**Which biaxial strain in the (11-20) plane gives LiO (P6_3/mmc) the band gap I wanted**

The question is at which biaxial strain in the (11-20) plane the band gap of LiO (P6_3/mmc) reaches 4.27 eV, within 0.01 eV. I answered it with GLLB-SC calculations in GPAW. For the structures I used PBEsol relaxations done in advance, with a different method from the one used here. The only settings I can do runs at are -3, -1.5, 0, +1.5 and +3 %.

My first run was at 0 %, which gives 4.41 eV. This is above the target, but one run isn't enough to know where to go, so the second run was at -1.5 %, giving 4.46 eV. A straight line through the last two runs reaches the target at about +4.2 %. The nearest setting I can use is +3 %, which gives 4.27 eV. That meets the target within the tolerance, after three runs.